The question here is which of 12 crystals that contain zinc has a formation energy of -0.759 eV/atom, within 0.050 eV/atom. We calculate the formation energy for one candidate at a time with PBEsol in VASP 6.6.1. The mean atomic mass is already known for every candidate, as listed below.

```json
[
  {"candidate": "Zn2GeO4", "structure": "I-42d", "mean atomic mass (u)": 38.20},
  {"candidate": "Zn3SeS2", "structure": "R3", "mean atomic mass (u)": 56.54},
  {"candidate": "Mg3ZnSe2S2", "structure": "Cmm2", "mean atomic mass (u)": 45.04},
  {"candidate": "Zn5CdTeSeS4", "structure": "Cm", "mean atomic mass (u)": 64.51},
  {"candidate": "CsZnCl3", "structure": "cubic perovskite", "mean atomic mass (u)": 60.93},
  {"candidate": "ZnWO3", "structure": "R-3c", "mean atomic mass (u)": 59.44},
  {"candidate": "Mg3ZnSeS3", "structure": "Pm", "mean atomic mass (u)": 39.18},
  {"candidate": "Zn2Cd6Se5S3", "structure": "R3m", "mean atomic mass (u)": 81.02},
  {"candidate": "Zn2Cd2TeSe3", "structure": "R3m", "mean atomic mass (u)": 90.01},
  {"candidate": "Zn3As2", "structure": "Pn-3m", "mean atomic mass (u)": 69.20},
  {"candidate": "Zn2AlAgS2O2", "structure": "Fmm2", "mean atomic mass (u)": 45.22},
  {"candidate": "Zn3HgSe4", "structure": "R3m", "mean atomic mass (u)": 89.08}
]
```

The choice is guided by a trend seen in earlier results for crystals that contain zinc: the ones with a higher mean atomic mass mostly have a higher formation energy.

1. Our first calculation is for Mg3ZnSeS3. The result is -1.220 eV/atom.
2. To bring the value up, we choose a crystal with a higher mean atomic mass, namely Zn3SeS2 (56.54 u). The result is -0.754 eV/atom.

So this crystal matches within the tolerance, and the search stops here.